Which of 11 crystals that contain barium has an elastic constant C13 of 48 GPa, within 3 GPa? The elastic constant C13 is calculated with rigid-ion Morse in LAMMPS, one candidate at a time. The following values of mean nearest-neighbour distance for the candidates come from earlier calculations.

| candidate | mean nearest-neighbour distance (Å) |
|---|---|
| Ba3Ti2SnO9 (P4/mmm) | 2.168 |
| Ba3Sn2O7 (I4/mmm) | 2.236 |
| BaSr2Ge3O9 (P4/mmm) | 2.078 |
| BaSrTiSnO6 (P4/mmm) | 2.154 |
| Ba2SrSn3O9 (P-3m1) | 2.221 |
| BaTiAl2O6 (P4/mmm) | 2.016 |
| Ba2CaTi3O9 (P4/mmm) | 2.122 |
| Ba3Zr2TiO9 (P4/mmm) | 2.210 |
| Ba2TiO4 (I4/mmm) | 2.195 |
| Ba2SrO3 (P-3m1) | 2.670 |
| Ba2ZrO4 (I4/mmm) | 2.265 |

Earlier results for crystals that contain barium link mean nearest-neighbour distance and elastic constant C13: where the mean nearest-neighbour distance is larger, the elastic constant C13 is mostly lower. This rule guides the search.

The first calculation, for Ba2CaTi3O9, gives 127 GPa. The result is too high. Next is Ba2SrO3, whose mean nearest-neighbour distance is larger at 2.670 Å, and it gives 49 GPa. This crystal meets the target within the tolerance, which ends the search.